To find which of 13 crystals that contain zirconium has a minimum direct gap of 3.52 eV within 0.20 eV, I calculated the candidates one by one with LDA in SIESTA.

From earlier calculations, I have the following values of mean nearest-neighbour distance for the candidates.

```
candidate      structure  mean nearest-neighbour distance (Å)
ZrCoP       half-Heusler                                 2.43
Ba2ZrTiO6           Amm2                                 2.11
ZrHfO4              Pban                                 2.05
ZrHf3Se3S5            Pm                                 2.54
ZrPtSe4           P2_1/m                                 2.57
Ba2ZrHfO6          Fm-3m                                 2.23
ZrO2                C2/m                                 1.99
SrCaZr2O6          I-42m                                 2.15
SrZrO3              P4mm                                 2.16
ZrWO5                 Pm                                 1.89
Sr2ZrSnO6           I4/m                                 2.16
ZrIN                Pmmn                                 2.39
MgZr4ZnO10          Amm2                                 2.01
```

For crystals that contain zirconium, earlier calculations show that the minimum direct gap mostly falls as the mean nearest-neighbour distance rises: a larger mean nearest-neighbour distance usually comes with a smaller minimum direct gap. This guided my choice.

Starting with SrCaZr2O6, I obtain 3.73 eV.

To bring the result down, I turned to SrZrO3, which has a larger mean nearest-neighbour distance of 2.16 Å. Its result is 3.55 eV.

This crystal is therefore the one I was looking for.